Goal: among 9 crystals that contain oxygen, find one with an effective electron mass of 0.294 mₑ (tolerance 0.030 mₑ). Each candidate is calculated separately in the unnamed code at the r2SCAN level. Structures used here were first relaxed at the LDA level. Earlier calculations give the band gap of each candidate:

| candidate | structure | band gap (eV) |
|---|---|---|
| LaScNb2O8 | C2 | 3.76 |
| NbSbO4 | Cmmm | 0.38 |
| ZrHfO4 | P-4m2 | 4.82 |
| LaNb2AlO8 | C2 | 3.60 |
| In2CdSiO6 | I4/m | 0.63 |
| RbVCrO6 | Imma | 0.85 |
| ScAlGa2O6 | Cm | 4.23 |
| InBiSO2 | I4mm | 0.72 |
| ZnIn2SiO6 | I4/m | 1.35 |

Choice of candidate uses a trend from earlier results: among crystals that contain oxygen, those with a larger band gap mostly have a larger effective electron mass.

First candidate: InBiSO2, with an effective electron mass of 0.682 mₑ.

To bring the value down, NbSbO4 is chosen (band gap 0.38 eV, smaller). Result: 0.250 mₑ.

On a linear estimate, the required band gap is about 0.41 eV. The nearest remaining crystal, In2CdSiO6 with 0.63 eV, gives 0.310 mₑ.

Match found. The search ends with this crystal.